### Finding a suitable mean nearest-neighbour distance among crystals of space group P4/mmm

In this example we search 10 crystals of space group P4/mmm for one with a mean nearest-neighbour distance of 2.1875 Å, within 0.0200 Å. Each candidate's mean nearest-neighbour distance is calculated in turn with PBEsol in GPAW.

We can make use of the mean atomic mass, which is known for every candidate and given in this table.

```
candidate  mean atomic mass (u)
SrHf2PbO6                    75
RbMg2TlF6                    45
Ba2LaNbO6                    60
TiInRu2                      91
Ta3Si5                       85
GaCuRe2                     126
Ba2HfTiO6                    60
V13Ni3                       52
Tl2SnPbF6                    85
YH2F                         27
```

Among crystals of space group P4/mmm, a higher mean atomic mass has mostly gone with a larger mean nearest-neighbour distance in earlier results, and this helps us decide what to try next.

1. The search starts with GaCuRe2, for which we obtain 2.5762 Å.
2. Since the value is too high, we look for a lower mean atomic mass. Ta3Si5 has 85 u, and its result is 2.7184 Å.
3. The result for Ta3Si5 has moved away from the target, against the rule of thumb, so mean atomic mass is not all that counts. We carry on with the search. Since the value is too high, we look for a lower mean atomic mass. RbMg2TlF6 has 45 u, and its result is 2.2017 Å.

That falls within the tolerance, so the search among the crystals is complete.